Pressure needed for a chosen minimum direct gap in CaHfSO2 (P4/mmm)

Target: a minimum direct gap of 2.62 eV for CaHfSO2 (P4/mmm), within 0.01 eV. Setting: pressure. Method: WC in Elk. The geometries come from an earlier relaxation with PBE. Runs can be done only at 0, 3, 6 and 9 GPa, and at no other settings.

At 0 GPa, the first result is 2.69 eV.

Run one used an extreme setting, and its value was too high. That leaves settings on one side only, and 6 GPa comes next, giving 2.62 eV.

Close enough to 2.62 eV, so no further runs are needed.